Here the question is which of 12 crystals of space group P3m1 gives a shear modulus of 18 GPa. A deviation of 3 GPa is allowed. The shear modulus is calculated candidate by candidate, using LDA in CP2K. The volume per atom of every candidate is known from earlier calculations. Here they are.

| candidate | volume per atom (Å³) |
|---|---|
| ZnCdTe2 | 30.36 |
| AlIn2Sb3 | 31.87 |
| HgCdTe2 | 33.77 |
| ScAlAs2 | 24.71 |
| Zn2TeSe | 24.56 |
| MgSiN2 | 10.69 |
| Ga3SbP2 | 22.28 |
| Bi2SbTe3 | 32.40 |
| In2AsP | 26.23 |
| GeC | 11.43 |
| CdZnS2 | 21.41 |
| TiAsCl | 19.50 |

Earlier results cover crystals of space group P3m1. In them, the shear modulus is mostly lower where the volume per atom is larger. This helps decide which candidate to try.

Start with Ga3SbP2. The calculation gives 42 GPa.

This lies above the target. A larger volume per atom should help. In2AsP is taken next, with a volume per atom of 26.23 Å³. The result is 30 GPa.

A linear estimate from the last two results gives a volume per atom of about 30.18 Å³. ZnCdTe2 is nearest among those left. Its volume per atom is 30.36 Å³, and it gives 19 GPa.

The search ends here. This crystal is the one sought.